**Identifying a crystal with a given minimum direct gap among crystals of three elements**

Which of 10 crystals of three elements has a minimum direct gap of 0.964 eV, within 0.100 eV? The minimum direct gap is calculated for one candidate at a time with HSEsol in VASP 6.6.1. The crystal structures had been relaxed with r2SCAN before these calculations.

Each candidate's mean atomic mass is available beforehand and is shown below.

```
candidate                  mean atomic mass (u)
La4NiO8 (Cmmm)                            57.10
MgCdSe2 (R-3m)                            73.66
PbZrO3 (cubic perovskite)                 69.28
GeSnO4 (Cmmm)                             42.56
ZrGaAu (half-Heusler)                    119.31
La2Ti2O7 (Fd-3m)                          44.14
YNiBi (half-Heusler)                     118.86
LuTaO4 (P-4m2)                            69.99
LaAlO3 (P3m1)                             42.78
Sr3BiN (Pm-3m)                            97.17
```

The choice of the next candidate follows a tendency seen in earlier results for crystals of three elements, where a higher mean atomic mass mostly goes with a smaller minimum direct gap.

A first calculation for LuTaO4 yields 4.168 eV. With the result above the target, we continue with YNiBi, whose mean atomic mass is higher at 118.86 u. It gives 1.154 eV. Because this is too high, the search moves to ZrGaAu, a crystal with a higher mean atomic mass of 119.31 u. Its result is 0.996 eV. This crystal is therefore the one that was sought, and the search ends after three runs.